## The biaxial strain in the (001) plane at which GeO2 (rutile) attains a specified minimum direct gap

For GeO2 (rutile), the question is which biaxial strain in the (001) plane yields a minimum direct gap of 2.077 eV, within 0.020 eV. The answer is sought through revPBE calculations performed with FLEUR MaX-R8.1. The crystal structures had been relaxed beforehand with PBEsol. Only the settings -3.6, -2.4, -1.2 and 0 % are accessible to the calculations.

The run at 0 % returns 1.675 eV. An extreme setting was used for the first run, and the resulting value fell short of the target. The remaining settings all lie on one side of it. Of these, -2.4 % came next and gave 1.929 eV. The straight line through the previous two results meets the target at about -3.8 %. Taking the nearest available setting, -3.6 %, the value obtained is 2.081 eV. The value is sufficiently close to the target of 2.077 eV, and the search is complete after three runs.